Adjusting pressure to reach a chosen lattice parameter a in BaAl4 (I4/mmm)

The task was to determine at which pressure BaAl4 (I4/mmm) has a lattice parameter a of 4.50 Å to within 0.01 Å. I answered it with SCAN runs in VASP 6.6.1. Only the settings 0, 1, 2 and 4 GPa are open to me for calculations.

Starting point: 1 GPa, result 4.53 Å.

So far the result is too high. It is known that pressure usually shortens the lattice parameters. On that basis I continued with 2 GPa, which gave 4.50 Å.

The result lies within the tolerance of the target, so no further runs are needed.